# Search for the pressure that yields a specified lattice parameter a in CsBiF4 (R-3m)

Calculations with CHGNet 0.3.0, performed in the chgnet package, are used to find the pressure that brings the lattice parameter a of CsBiF4 (R-3m) to 4.1939 Å within 0.0050 Å. Only the settings 0, 1.5, 3 and 6 GPa could be sampled in the runs.

The initial run is performed at 0 GPa and gives 4.2350 Å.

The last value was found to be too high. This points to the side of 1.5 GPa, because pressure usually shortens the lattice parameters, and a value of 4.1956 Å was obtained with that setting. This result meets the target within the tolerance. The search was accordingly concluded, two runs having been made in all.